## Crystals of space group P4/mmm: picking one by its bulk modulus

Out of 9 crystals of space group P4/mmm, we look for one with a bulk modulus of 206.49 GPa, within 7.00 GPa, and compute the bulk modulus one candidate at a time with r2SCAN in the unnamed code. We know the volume per atom of every candidate from earlier calculations. The table shows them.

```
candidate   volume per atom (Å³)
GaAlSb2                     23.6
TaAlPt2                     15.2
NbCu2Ir                     14.0
NaLi2TlTe3                  32.3
TaAl5CuW                    14.9
TiAlMo2                     15.7
Hf2AlCu                     17.5
LiBi                        23.9
Sn2SeS                      26.0
```

For crystals of space group P4/mmm, earlier results tell us something useful: when the volume per atom is larger, the bulk modulus is mostly lower. So we let the volume per atom steer the search.

We begin with TiAlMo2 and get 167.35 GPa.

The result is below the target, so we go for a smaller volume per atom. With NbCu2Ir, at 14.0 Å³, we get 208.40 GPa.

Here we find it: this is the crystal we are after.